Which of 10 films that contain iron has a net spin moment per atom of 0.5 μB, within 0.1 μB? Calculations with PBE in VASP answer this, one candidate at a time. The geometries on which these values rest were obtained earlier by relaxation with PBEsol.

The table below gives the density of states near the Fermi level of every candidate, taken from earlier calculations.

| candidate | crystal structure | film | DOS within 0.2 eV of the Fermi level (states/eV per atom) |
|---|---|---|---|
| Fe2Co4Ni(100) | – | 10 Å, Co at the surface | 1.075 |
| AlFe2Rh(110) | – | 8 Å, Rh at the surface | 1.067 |
| FeOsMoB4(001) | – | 12 Å, Os at the surface | 0.473 |
| KFe2As2(101) | I4/mmm | 3.6 Å | 0.625 |
| AlFe3(111) | Cu3Au type | 8.3 Å | 0.974 |
| FeCo2Si(110) | Heusler | 5.9 Å | 0.760 |
| FeNi3(111) | – | 8 Å, Ni at the surface | 0.827 |
| Fe2Ni3PdB3(010) | – | 8 Å, Pd at the surface | 0.677 |
| FeF2(001) | rutile | 4.2 Å | 0.711 |
| Fe2CoPd(110) | P4/mmm | 5.7 Å | 0.688 |

Among films that contain iron, a higher density of states near the Fermi level has mostly gone together with a larger net spin moment per atom in earlier results. The search makes use of this tendency. Taking Fe2Co4Ni(100) as the first candidate, we obtain a net spin moment per atom of 1.8 μB. This is too high, so a crystal with a lower density of states near the Fermi level comes next: Fe2Ni3PdB3(010), whose density of states near the Fermi level is 0.677 states/eV per atom. It gives 0.4 μB. With this value inside the tolerance, the crystal in question has been found.